We search 11 crystals of four elements for one with a mean nearest-neighbour distance of 1.95 Å (to within 0.03 Å), calculating candidates one by one with PBEsol in VASP 6.6.1. For all candidates, the mean atomic mass is known in advance:

```
candidate          mean atomic mass (u)
V2MnCuS7 (C2)                      40.4
AlGa2InSe6 (R3)                    75.5
Al6Sb2As3P (P31m)                  55.1
Mg2ZrGeO6 (Pmm2)                   30.8
B3AsPN (P3m1)                      25.4
SnPb4Se4S (C2/m)                  129.5
MnFeSO (R3m)                       39.7
HfTiV2N4 (Pmm2)                    48.0
Zn3HgTeSe3 (Cm)                    95.2
Sr2TaGaN4 (P4mm)                   60.2
ZrHf2TiO8 (Cmmm)                   52.0
```

Among crystals of four elements, a higher mean atomic mass has mostly gone with a larger mean nearest-neighbour distance in earlier results. We use this to pick candidates.

Our first calculation, for SnPb4Se4S, yields 2.97 Å. To bring the value down, the search moves to a lower mean atomic mass and takes MnFeSO (39.7 u), which gives 2.20 Å. The result is above the target. Next is B3AsPN, with a lower mean atomic mass of 25.4 u, giving 1.79 Å. A straight line through the last two results puts the target at a mean atomic mass of about 31.0 u. The closest remaining candidate is Mg2ZrGeO6 (30.8 u), which gives 1.90 Å. The search ends without a hit. Going by the results so far and the rule we followed, the mean atomic mass of the wanted crystal should lie between 30.8 u and 39.7 u. None of the untried candidates meets this. For reference, the nearest result was 1.90 Å, for Mg2ZrGeO6.